Among 13 crystals of space group R-3m, the search looks for a mean nearest-neighbour distance of 2.3325 Å, within 0.0300 Å. Each candidate is calculated in turn with PET-OMat-S in UPET. Known mean atomic masses of the candidates:

```json
[
  {"candidate": "Al2Ni3P", "mean atomic mass (u)": 43.50},
  {"candidate": "TlPb", "mean atomic mass (u)": 205.79},
  {"candidate": "GaP", "mean atomic mass (u)": 50.35},
  {"candidate": "CoNiSi4", "mean atomic mass (u)": 38.33},
  {"candidate": "CoCuPt2", "mean atomic mass (u)": 128.16},
  {"candidate": "Be2AlGaIr4", "mean atomic mass (u)": 110.45},
  {"candidate": "NiGe", "mean atomic mass (u)": 65.66},
  {"candidate": "Cu3Ir", "mean atomic mass (u)": 95.71},
  {"candidate": "Nb7Fe6", "mean atomic mass (u)": 75.80},
  {"candidate": "NaHgBr2", "mean atomic mass (u)": 95.85},
  {"candidate": "ReW4", "mean atomic mass (u)": 184.31},
  {"candidate": "AlCoAg2", "mean atomic mass (u)": 75.41},
  {"candidate": "MnFe2Co", "mean atomic mass (u)": 56.39}
]
```

Earlier results for crystals of space group R-3m show that those with a higher mean atomic mass mostly have a larger mean nearest-neighbour distance. This guides the choice here. First: NiGe, with a mean nearest-neighbour distance of 2.5049 Å. The result exceeds the target, so the search moves to a lower mean atomic mass: Al2Ni3P (43.50 u) yields 2.3665 Å. Too high. Next comes CoNiSi4, with a lower mean atomic mass of 38.33 u, giving 2.3129 Å. With this result the search is complete: this crystal meets 2.3325 Å.